Band gap of YAlO3 (Imma) as a function of strain along [001] under uniaxial stress

Goal: find the strain along [001] under uniaxial stress at which the band gap of YAlO3 (Imma) reaches 4.43 eV, within 0.01 eV. Calculations with PBEsol in ABINIT are used to answer this. Of all possible settings, only -0.75, 0, +0.75 and +1.5 % can be used in a run.

First run at 0 %: 4.37 eV. That is too low, and one run does not show which way to move, so a second run goes at -0.75 %. It gives 4.43 eV. This meets the tolerance. Search finished.